Calculations with PBEsol in Quantum ESPRESSO 7.5, done for one candidate at a time, are used to find which of 10 crystals of two elements has an elastic constant C33 of 255.95 GPa, within 10.00 GPa. The table below lists the volume per atom of each candidate, taken from earlier calculations.

```
candidate         volume per atom (Å³)
WSi2 (P6_222)                   13.295
In2O3 (R-3c)                    12.665
NiRu2 (P6_3/mmc)                12.502
WP (WC type)                    14.252
Si3Ge (R3m)                     20.614
Si3Sn (P3m1)                    23.222
PdSi2 (I4/mcm)                  14.684
CdO (wurtzite)                  16.221
TaMo (P4/nmm)                   16.322
Al2Cu (I4/mcm)                  14.425
```

Since earlier results for crystals of two elements show a lower elastic constant C33 mostly where the volume per atom is larger, the candidates are chosen with this in mind.

First comes Si3Sn, whose elastic constant C33 comes out as 168.15 GPa. The next candidate, Si3Ge, has a smaller volume per atom (20.614 Å³), as the last result was too low. It gives 182.86 GPa. This is too low, so a crystal with a smaller volume per atom comes next: TaMo, whose volume per atom is 16.322 Å³. It gives 376.06 GPa. Search outcome: the results so far and the rule guiding the search indicate that the wanted crystal should have a volume per atom between 16.322 Å³ and 20.614 Å³. None of the untried candidates falls in that range. The closest value found was that of Si3Ge, at 182.86 GPa, after three runs.